Lattice parameter a of BN (wurtzite) as a function of share of N replaced by P

Calculations with GFN1-xTB in tblite 0.8.0 are used to identify the share of N replaced by P that brings the lattice parameter a of BN (wurtzite) to 2.90 Å, within 0.03 Å. Results can be obtained at 0, 12.5, 50, 87.5 and 100 %, and at no other settings.

The search begins at 87.5 %, where the result is 3.14 Å. The value exceeds the target, but one run gives no indication of the direction to take. A second run at 50 % gives 2.91 Å. The target is thereby reached within the tolerance, and the search closes after two runs.